The question here is at which biaxial strain in the (11-20) plane the volume per atom of AgInTe2 (R3m) reaches 26.59 Å³, within 0.02 Å³. Calculations with PBEsol in VASP are used to answer it. Within this work, runs are possible at -2.4, -1.6, -0.8 and 0 % and at no other settings.

With −1.6 % as the first setting, the result is 26.29 Å³. It is known that stretching a crystal usually gives it more volume. With the present value too low, the next run therefore uses 0 %, which yields 26.58 Å³. The tolerance is satisfied at this point, which concludes the search.